We want the pressure at which Ga2In3As3P2 (R3m) has a mean nearest-neighbour distance of 2.4876 Å, to within 0.0020 Å. The runs below use GFN1-xTB in tblite. For this question, the choice is limited to 0, 1, 2 and 3 GPa, since those are the only settings at which runs are possible.

Starting at 0 GPa, we obtain 2.5099 Å.

The current value is too high, and pressure usually brings the atoms closer together. This points to 2 GPa as the next setting. The run gives 2.4875 Å.

That result is close enough to the target, and the search ends.

For reference, interpolating between the runs puts exactly 2.4876 Å at about 1.99 GPa.